**Determination of the biaxial strain in the (0001) plane yielding a specified Fermi velocity for ZrTe2 (CdI2 type)**

The question is at which biaxial strain in the (0001) plane the Fermi velocity of ZrTe2 (CdI2 type) comes to 5.479 ×10⁵ m/s, within 0.030 ×10⁵ m/s. It was answered by calculations with LDA using CP2K 2026.2. No settings other than -0.75, 0, +0.75 and +1.5 % can be used in the calculations.

The search was begun at +0.75 %, where 5.058 ×10⁵ m/s was obtained. As the value was too low and the direction of change was not yet known, a second run was made at 0 %. It gave 5.271 ×10⁵ m/s. A linear estimate from the last two runs places the target near -0.73 %. The run was made at -0.75 %, the closest setting available, and gave 5.473 ×10⁵ m/s. With this, the target was reached to within the tolerance after three runs in total.